**Finding the pressure that gives InBr (Cmcm) a target lattice parameter c**

Using r2SCAN in VASP 6.6.1, we looked for the pressure at which the lattice parameter c of InBr (Cmcm) equals 4.41 Å to within 0.01 Å. The settings open to us are 0, 1.5, 3 and 4.5 GPa, and no runs are possible in between.

Starting from 0 GPa, the result is 4.58 Å. Our current value is too high. Physics points the way here: pressure usually shortens the lattice parameters. Following that, we moved to 1.5 GPa and obtained 4.48 Å.

A linear estimate based on the last two runs suggests about 2.6 GPa, so the next run is at 3 GPa, which comes out at 4.41 Å. This meets the tolerance, and the search is finished.